Target: a substitution energy of 0.718 eV, within 0.100 eV, among 10 cadmium-doped crystals. Method: PET-MAD-S 1.6 in UPET 0.3.1, one candidate per run. Earlier calculations give the change in volume per atom for every candidate, as the following table shows.

| candidate | crystal structure | defect | change in volume (%) |
|---|---|---|---|
| MgZnO2 | P3m1 | Cd-doped, cell of 32 atoms | 2.0 |
| MgAg | CsCl type | Cd-doped, cell of 32 atoms | 0.3 |
| Ti3AlC | Pm-3m | Cd-doped, cell of 35 atoms | 0.4 |
| AlP | zinc blende | Cd-doped, cell of 32 atoms | 1.5 |
| Li7Pb2 | Cmmm | Cd-doped, cell of 36 atoms | -0.3 |
| ScAlGaN3 | I4mm | Cd-doped, cell of 30 atoms | 2.6 |
| Ag3SbSe3 | R3c | Cd-doped, cell of 28 atoms | 0.3 |
| Ti4O5 | I4/m | Cd-doped, cell of 36 atoms | 2.3 |
| MgIn3 | Cu3Au type | Cd-doped, cell of 32 atoms | 0.4 |
| Al7Cu | C2/m | Cd-doped, cell of 24 atoms | 1.9 |

Earlier results for cadmium-doped crystals show that those with a larger change in volume per atom mostly have a higher substitution energy. This guides the choice of the next candidate. Starting with Cd-doped ScAlGaN3, the calculated substitution energy is 2.530 eV. Because the last result exceeds the target, Cd-doped Al7Cu is taken next for its smaller change in volume per atom of 1.9 %. Its result is 0.679 eV. With this the search is complete. This crystal meets the target of 0.718 eV within the tolerance.